Matching a target band gap in SiGeO4 (P2_1/c) by varying the thickness of a film with (010) faces

We want to find the thickness of a film with (010) faces at which SiGeO4 (P2_1/c) has a band gap of 2.888 eV, allowing a tolerance of 0.020 eV. The calculations use PBE in the unnamed plane-wave code. Only the settings 4.4, 6.6, 8.7 and 10.9 Å were available for the runs.

Starting at 8.7 Å, we obtain 2.805 eV. That result is too low. To see which direction raises it, a second run is made at 10.9 Å, giving 2.755 eV.

The last step went the wrong way, so the next run is at 4.4 Å, on the other side. It gives 3.083 eV. The target lies between the results at 4.4 Å and 8.7 Å, so the next run is at 6.6 Å, between them. It gives 2.887 eV. The result is close enough to the target of 2.888 eV, and the search stops after four runs.